Screening crystals of space group R3m by elastic constant C13

The question here is which of 13 crystals of space group R3m has an elastic constant C13 of 46 GPa, within 5 GPa. The elastic constant C13 is calculated one candidate at a time with PET-OMAD-S in UPET 0.3.1.

From previous calculations, the mean nearest-neighbour distance is known for all of the candidates. These values are collected in the table.

| candidate | mean nearest-neighbour distance (Å) |
|---|---|
| In5As2PN2 | 2.355 |
| Ti5V2C2N5 | 2.082 |
| GaSbP6 | 2.314 |
| Y2Al2GaN5 | 1.975 |
| Ga8Bi2SbP5 | 2.413 |
| Al2In2Sb3P | 2.610 |
| Al4TeSeC2 | 2.110 |
| CdSnSbP | 2.620 |
| In2B3N5 | 1.686 |
| Ga7Sb6As | 2.601 |
| NbVC2 | 1.971 |
| LaZnGaPt | 2.688 |
| MoSiC2 | 1.921 |

Among crystals of space group R3m, the elastic constant C13 has mostly been found to decrease as the mean nearest-neighbour distance becomes larger in earlier results, so this helped decide which candidate to try next. The first candidate is Al2In2Sb3P, and its elastic constant C13 comes out as 32 GPa. This is too low, so the next candidate has a smaller mean nearest-neighbour distance: Ga8Bi2SbP5, with 2.413 Å. It gives 36 GPa. A straight line through the two latest results points to a mean nearest-neighbour distance near 1.920 Å. The remaining candidate closest to this is MoSiC2 (1.921 Å). The calculation yields 149 GPa. A linear estimate points to a mean nearest-neighbour distance of about 2.369 Å. Among the remaining crystals, In5As2PN2 is closest (2.355 Å). For it, 48 GPa is found. The result is within the tolerance, which means this crystal is the answer, found after four runs.